Searching crystals of space group Pm-3m for one with a wanted maximum zone-centre phonon frequency without LO shift

The question was which of 10 crystals of space group Pm-3m comes to a maximum zone-centre phonon frequency without LO shift of 182.55 cm⁻¹, within 10.00 cm⁻¹. I calculated the maximum zone-centre phonon frequency without LO shift one candidate at a time with PET-MAD-S 1.6 in UPET 0.3.1. I started from the known mean atomic mass of each candidate, listed in the table below.

```
candidate,mean atomic mass (u)
Hf3CuN4,81.88
ScZn3B,50.38
Ta3VC4,80.23
La4Bi3Sb,163.04
Ca3AsI3,82.27
La4SbAs3,112.77
Sc3AlC,34.77
La3ScC,94.74
Y3ZnN,69.22
Sc3SnB,52.88
```

Since earlier results for crystals of space group Pm-3m show that a higher mean atomic mass mostly comes with a lower maximum zone-centre phonon frequency without LO shift, I let this guide the choice.

I started with La4SbAs3, whose maximum zone-centre phonon frequency without LO shift came out at 163.62 cm⁻¹. Since the result was below the target, I moved to Ca3AsI3, with a lower mean atomic mass of 82.27 u, and got 179.60 cm⁻¹. That matches 182.55 cm⁻¹, so this crystal is the one the search was after.